### Search over pressure for a given lattice parameter c of BaSrZr2O6 (P4/mmm)

The question is which pressure brings the lattice parameter c of BaSrZr2O6 (P4/mmm) to 8.3035 Å, with a tolerance of 0.0070 Å. It is answered with PET-OMat-S calculations in UPET 0.3.1. Only the following settings can be computed: 0, 2, 4, 6 and 8 GPa.

The search begins at 4 GPa, which gives 8.3368 Å. The value so far is too high. Since pressure usually shortens the lattice parameters, the next setting is 8 GPa, which gives 8.2735 Å. Fitting a straight line to the last two results puts the target near 6.1 GPa. The run is made at 6 GPa, the nearest available setting, giving 8.3044 Å. This is within the tolerance, and the search ends here.

For reference, all runs are tabulated below in the order of execution.

| pressure (GPa) | c (Å) |
|---|---|
| 4 | 8.3368 |
| 8 | 8.2735 |
| 6 | 8.3044 |